**Determination of the pressure at which InCu3O2 (R-3m) attains a specified volume per atom**

This record addresses the following question: at which pressure does the volume per atom of InCu3O2 (R-3m) reach 14.8 Å³, within 0.1 Å³? The answer is determined by calculations with PBEsol in the unnamed plane-wave code. Calculations are available only at the following settings: 0, 2.5, 5, 7.5 and 10 GPa.

Starting at 7.5 GPa, the value obtained is 13.9 Å³. As pressure lowers the volume per atom, and the value obtained so far was too low, the search continued with 2.5 GPa. The result was 14.8 Å³. With this result the target of 14.8 Å³ is met within the tolerance, and the search ends.